Selecting a crystal from crystals that contain tin by its Young's modulus

This search looks among 11 crystals that contain tin for one whose Young's modulus is 161 GPa within 5 GPa, calculating candidates one by one with MACE-MPA-0 in MACE. For each candidate, the mean nearest-neighbour distance has already been calculated, and these values are collected in the following table.

| candidate | structure | mean nearest-neighbour distance (Å) |
|---|---|---|
| Mn2FeSn | Ama2 | 2.53 |
| Ni3Au3Sn2 | Pmm2 | 2.70 |
| Ge2SnS3 | C2/m | 2.69 |
| Ca3SnO | Pm-3m | 2.64 |
| AuPtSn6Bi2 | C2 | 2.86 |
| KSn2BiO6 | Fm-3m | 2.20 |
| Si3GeSnC3 | Pmm2 | 1.98 |
| SiSn3C4 | Amm2 | 2.04 |
| Au10SnBi | C2 | 2.92 |
| AlInSn2O6 | R3 | 2.02 |
| MgCdSn2O4 | Pm | 2.11 |

Since earlier results for crystals that contain tin show a larger mean nearest-neighbour distance mostly accompanying a lower Young's modulus, the search among them relied on this tendency.

Starting with Ge2SnS3, the calculated Young's modulus is 65 GPa. This is too low, so a crystal with a smaller mean nearest-neighbour distance comes next: MgCdSn2O4, whose mean nearest-neighbour distance is 2.11 Å. It gives 42 GPa. With MgCdSn2O4, the result moves away from the target despite the rule of thumb, so the mean nearest-neighbour distance is not the only factor. The search goes on. With the result too low, the search moves to Si3GeSnC3, whose mean nearest-neighbour distance of 1.98 Å is smaller, and obtains 159 GPa. This crystal therefore meets the target of 161 GPa, which completes the search after three runs.